Target: a band gap of 4.34 eV, within 0.20 eV. Candidates: 10 crystals that contain aluminium. Method: LDA in SIESTA, one calculation at a time. Before these calculations, the structures were relaxed with r2SCAN. Known beforehand: the mean atomic mass of every candidate.

```json
[
  {"candidate": "AlGaInP3", "structure": "P6_3mc", "mean atomic mass (u)": 50.74},
  {"candidate": "AlIn5As2P4", "structure": "P3m1", "mean atomic mass (u)": 72.90},
  {"candidate": "BaAl2B2O7", "structure": "R32", "mean atomic mass (u)": 27.08},
  {"candidate": "AlWO4", "structure": "Cmmm", "mean atomic mass (u)": 45.80},
  {"candidate": "Al5Mo", "structure": "P6_322", "mean atomic mass (u)": 38.48},
  {"candidate": "Al4CdAs4Te", "structure": "R3m", "mean atomic mass (u)": 64.76},
  {"candidate": "TiAlRu2", "structure": "P4/mmm", "mean atomic mass (u)": 69.25},
  {"candidate": "Sr2AlGaSi2H2", "structure": "Pm", "mean atomic mass (u)": 41.27},
  {"candidate": "AlB2N3", "structure": "Cmc2_1", "mean atomic mass (u)": 15.10},
  {"candidate": "MgAl2SnO6", "structure": "R32", "mean atomic mass (u)": 29.30}
]
```

In crystals that contain aluminium, the band gap is mostly smaller where the mean atomic mass is higher. Earlier results show this, and we use it to choose.

Start with AlWO4. Result: 0.00 eV. Since the result is too low, the next candidate has a lower mean atomic mass. This is AlB2N3, with 15.10 u. Its result: 4.30 eV. This is the crystal that was sought.